Using VASP at the r2SCAN level, we searched for the biaxial strain in the (0001) plane giving Rh3Si2 (P-3m1) a volume per atom of 13.722 Å³, within 0.020 Å³. We can carry out calculations at -2, -1, 0, +1 and +2 %, and at no other settings.

A first calculation at 0 % yields 13.816 Å³. At this stage the value is too high. Given that stretching a crystal usually gives it more volume, the next setting is -2 %, at 13.660 Å³. Drawing a straight line through the last two results suggests about -1.2 %. The nearest setting we can use is -1 %, giving 13.723 Å³. That is within the tolerance of the target, so the search stops here.